Target: a band gap of 0.92 eV, within 0.06 eV, among 12 films that contain antimony. Each candidate is calculated with PBE in the unnamed plane-wave code, one after the other.

Earlier calculations give the mean nearest-neighbour distance of each candidate, listed below.

| candidate | crystal structure | film | mean nearest-neighbour distance (Å) |
|---|---|---|---|
| Ga3InSb4(11-20) | R3m | 8.9 Å | 2.70 |
| CrSb(10-10) | NiAs type | 10.4 Å | 2.73 |
| Al6SbAs3P2(010) | Cm | 12.1 Å | 2.41 |
| In2Ni3Sb2(010) | Cm | 6.1 Å | 2.57 |
| Sb2As2Te3S3(010) | C2/m | 4.0 Å | 2.47 |
| Ga2InSbAs2(11-20) | P3m1 | 8.6 Å | 2.54 |
| Ga2In2SbAsN2(11-20) | – | 7 Å, Sb at the surface | 2.19 |
| AlIn4Sb3As2(11-20) | R3m | 4.5 Å | 2.66 |
| In3Sb(111) | – | 9 Å, Sb at the surface | 3.07 |
| AlInSbAs(11-20) | P3m1 | 13.0 Å | 2.57 |
| BiSbSe3(100) | Pnma | 17.4 Å | 2.72 |
| CrSb2(101) | I4/mcm | 6.5 Å | 2.75 |

The choice of candidate follows a trend from earlier results for films that contain antimony: where the mean nearest-neighbour distance is larger, the band gap is mostly smaller.

For In2Ni3Sb2(010), the first candidate, the result is 0.00 eV. To raise the result, the search moves to a smaller mean nearest-neighbour distance, choosing Al6SbAs3P2(010) (2.41 Å). Its result is 1.38 eV. The last two results define a straight line that meets the target at a mean nearest-neighbour distance of about 2.46 Å. The nearest remaining candidate, Sb2As2Te3S3(010) at 2.47 Å, yields 1.48 eV. The rule of thumb fails for Sb2As2Te3S3(010), whose result is further from the target. Other factors besides mean nearest-neighbour distance play a part, and the search continues. With the value too high, Ga2InSbAs2(11-20) follows, with a larger mean nearest-neighbour distance of 2.54 Å. It yields 0.88 eV. That is within the tolerance, which ends the search with this crystal.